**Finding the share of Zn replaced by Ag at which LaZn (CsCl type) has the wanted density**

The question for LaZn (CsCl type) is at which share of Zn replaced by Ag its density reaches 7.1 g/cm³, within 0.1 g/cm³. We answer it with PBEsol calculations in VASP. We can run the calculation at 0, 33.3, 66.7 and 100 %, but not at settings between these values.

The first run, at 100 %, gives 7.8 g/cm³. The first run already used the setting at the end of the range, and its value came out too high. Only settings on one side remain, so the next run used 33.3 %, which gave 7.1 g/cm³. That meets the target of 7.1 g/cm³ within the tolerance, which ends the search after two runs.